# Selecting among crystals of four elements by bulk modulus

This section identifies which of 12 crystals of four elements reaches a bulk modulus of 132.6 GPa to within 6.0 GPa. Each candidate is calculated in turn with PET-OMat-S in UPET.

For each candidate, the volume per atom from earlier calculations is given below.

\begin{tabular}{lr}
\hline
candidate & volume per atom (Å³) \\
\hline
Si4Ge3SnC8 (R3m) & 11.830 \\
ScAl2B5N8 (Cm) & 8.025 \\
Li2Zn4NiPt (R-3m) & 13.458 \\
Al2InSb2As (I-4m2) & 29.713 \\
CaHfMn4Si4 (C2/m) & 15.030 \\
Sc4Al2InN7 (R3m) & 10.860 \\
Sr2CaAsBr3 (P4/mmm) & 33.980 \\
Al6CoPtRh4 (P4/mmm) & 13.423 \\
AlCuTeS (I2\_12\_12\_1) & 23.020 \\
Be2Ge2AsP3 (Pm) & 18.441 \\
AlGaIn2Sb4 (P1) & 33.176 \\
LiBePS4 (I-4) & 19.493 \\
\hline
\end{tabular}

Earlier results for crystals of four elements link a larger volume per atom to a lower bulk modulus in most cases, and the candidates are chosen accordingly.

For AlGaIn2Sb4, the first candidate, the bulk modulus comes out as 40.1 GPa. To raise the result, we select AlCuTeS, with a smaller volume per atom of 23.020 Å³. Its value is 60.4 GPa. Since the result falls short of the target, the next candidate has a smaller volume per atom. This is CaHfMn4Si4 (15.030 Å³), which gives 134.4 GPa. With a result matching 132.6 GPa, this crystal is the one sought, identified after three runs.